The question for Zn6WMoN8 (Pm) is at which biaxial strain in the (010) plane its volume per atom reaches 12.18 Å³, within 0.01 Å³. We answer it with PBEsol calculations in VASP. For this study, runs are limited to 0, +0.5, +1 and +1.5 %, with nothing in between.

Our first run is at 0 %. It comes out at 12.05 Å³. So far the result is too low. We know that stretching a crystal usually gives it more volume, so that points to +0.5 % as the next setting. It gives 12.12 Å³. A linear estimate from the last two points puts the target near +0.93 %, so we run the closest setting, +1 %, and get 12.18 Å³. Good enough: it is inside the tolerance band around 12.18 Å³, so no further runs are needed.